Calculations with HSE06 in the unnamed plane-wave code are used to establish the biaxial strain in the (111) plane that gives Mg4TeSe3 (Pm-3m) a mean nearest-neighbour distance of 2.77 Å, to within 0.01 Å. Only the settings -2, -1, 0, +1 and +2 % can be used for runs.

Starting at 0 %, the calculation yields 2.80 Å. Because stretching a crystal usually moves its atoms apart, a value that is too high indicates on which side the search should continue. Accordingly, -1 % is tried next, and 2.79 Å is obtained.

On a straight line through the last two results the target lies near -3.0 %. This is approximated by -2 %, which gives 2.77 Å. The target of 2.77 Å is thus reached within the tolerance, and the search ends here.